Among 12 crystals that contain niobium, we searched for one with a formation energy of −0.46 eV/atom, within 0.10 eV/atom, calculating one candidate at a time with GPAW at the r2SCAN level. Table entries below give the mean nearest-neighbour distance of each candidate as known from earlier calculations.

```
candidate,structure,mean nearest-neighbour distance (Å)
LaLuTaNbO8,P2,1.98
TiNbSiC,R3m,2.29
Rb2TaNbO6,Fm-3m,2.18
Nb2V3WC3,R3,2.08
NbCu,R-3m,2.74
NbFeBi,half-Heusler,2.62
NbW,Cmme,2.75
ZrNb5CN5,P3m1,2.20
Nb3Sn,Cu3Au type,2.98
TaNb5C3N3,P31m,2.20
NbW3,Cmmm,2.74
Hf3NbSi8,C222,2.60
```

Since earlier results for crystals that contain niobium show that a larger mean nearest-neighbour distance mostly goes with a higher formation energy, the candidates are chosen with this in mind.

We began with NbW3, whose formation energy comes out as −0.05 eV/atom.

The value lies above the target, and the next candidate, NbFeBi, has a smaller mean nearest-neighbour distance of 2.62 Å. It yields 0.15 eV/atom.

The value for NbFeBi departs further from the target, against the expected trend, so the mean nearest-neighbour distance is evidently not the only factor. Being too high, this led us to a candidate with a smaller mean nearest-neighbour distance, namely Hf3NbSi8 (2.60 Å), for which the calculation gives −0.49 eV/atom.

The search therefore ends with this crystal, which is the one that was sought.